Picking a crystal by its minimum direct gap among crystals that contain gallium

Out of 15 crystals that contain gallium, we want the one with a minimum direct gap of 4.219 eV, give or take 0.200 eV. Each candidate gets its own r2SCAN run in VASP 6.6.1. We didn't relax the structures in this step. They'd been relaxed with PBEsol before.

First, the mean atomic mass. We already have it for all of them:

```
candidate,mean atomic mass (u)
Ga5SbP4 (I-4m2),59.4
Al4Ga4SbP7 (Pm),45.3
NaGaTe2 (I4/mcm),87.0
Al5GaAs6 (Cm),54.5
Ga2AsP (R3m),61.3
ScGa2N3 (Cm),37.7
Y2AlGaN4 (Cm),41.3
Al3Ga3PN5 (Cm),32.6
GaHO2 (Pnma),25.7
ScGaO3 (P6_3/mmc),32.5
GaInN2 (P-6m2),53.1
ScGaIn2N4 (R-3m),50.0
RbGaH4 (I-4m2),26.5
Ga3In2Sb5 (Imm2),104.8
AlGa2InAs2P2 (Pm),61.6
```

For crystals that contain gallium, a higher mean atomic mass mostly goes with a smaller minimum direct gap. That is what earlier results show. So it guides our choice.

1. For Ga3In2Sb5, the minimum direct gap is 0.209 eV. That's our starting point.
2. Too low. So next we want a lower mean atomic mass. That's Y2AlGaN4, at 41.3 u. It gives 1.808 eV.
3. That's below the target. We go for a lower mean atomic mass: GaHO2, with 25.7 u. Result: 4.340 eV.

So this is the crystal we were looking for.